# A search over crystals of space group Cmc2_1 that contain phosphorus for a given band gap

We search 9 crystals of space group Cmc2_1 that contain phosphorus for one whose band gap equals 0.784 eV within 0.080 eV. Each candidate requires a calculation with PBE, carried out in VASP 6.6.1. For all candidates, the mean atomic mass is known in advance:

```
candidate  mean atomic mass (u)
B3P2N                      18.1
Al3GaP2N2                  30.1
In3SbAsP                   95.4
GaIn2P3                    65.4
Al3PN2                     23.3
MoAsP                      67.3
Al3AsP2                    36.3
WP2                        81.9
Al3As2P                    43.6
```

Earlier results for crystals of space group Cmc2_1 that contain phosphorus show that those with a higher mean atomic mass mostly have a smaller band gap. This guides the choice of the next candidate.

Starting with In3SbAsP, the band gap is found to be 0.000 eV. This is too low, so a crystal with a lower mean atomic mass is chosen next: MoAsP, with a mean atomic mass of 67.3 u. It gives 0.000 eV. The result falls short of the target. The next candidate therefore has a lower mean atomic mass: Al3As2P (43.6 u), which gives 1.811 eV. According to a straight line through the last two points, the target lies at a mean atomic mass of about 57.0 u. The remaining candidate closest to this is GaIn2P3 (65.4 u), giving 0.807 eV. The result falls within the tolerance, and the search among the crystals stops here after four runs.